Sought is the one among 13 crystals that contain calcium whose bulk modulus equals 126 GPa within 4 GPa. Each candidate is calculated in turn with PBEsol using VASP. Earlier calculations give the following values of mean nearest-neighbour distance for the candidates.

| candidate | structure | mean nearest-neighbour distance (Å) |
|---|---|---|
| CaPbF4 | R-3m | 2.3867 |
| CaPb3S4 | Pm-3m | 2.9238 |
| CaCd3 | Cu3Au type | 3.2219 |
| SrCa2Te3 | P-3m1 | 3.1830 |
| CaZn5O6 | R3 | 1.9877 |
| CaMg2As2 | P-3m1 | 2.7218 |
| Ca3AsCl3 | Pm-3m | 2.8456 |
| CaHF | P4/nmm | 2.3391 |
| CaPd2P2 | I4/mmm | 2.4687 |
| CaFeH3 | cubic perovskite | 1.8765 |
| Ca3CdO4 | Pm-3m | 2.3775 |
| Ca2SbI | P3m1 | 3.0787 |
| CaLi4MgSi2 | R3m | 2.6606 |

In earlier results for crystals that contain calcium, those with a larger mean nearest-neighbour distance were mostly the ones with a lower bulk modulus. This is used to pick the next candidate.

First comes Ca2SbI, whose bulk modulus comes out as 28 GPa.

This is too low, so a crystal with a smaller mean nearest-neighbour distance comes next: CaZn5O6, whose mean nearest-neighbour distance is 1.9877 Å. It gives 124 GPa.

Since the result falls within the tolerance of the target, this crystal is the answer and the search ends.